For Si2GeSnO8 (Cmm2), we search for the biaxial strain in the (100) plane that gives a mean nearest-neighbour distance of 1.8273 Å within 0.0010 Å. The calculations use SevenNet-l3i5 in SevenNet. Only the settings -1.6, -0.8, 0, +0.8 and +1.6 % are open to calculation.

We start at -0.8 % and obtain 1.8214 Å. The current result is too low. It is known that stretching a crystal usually moves its atoms apart. The search accordingly steps to 0 %, where the value becomes 1.8277 Å. The result meets the target within the tolerance, and the search stops after two runs. For exactly 1.8273 Å, interpolation between the runs suggests about -0.051 %.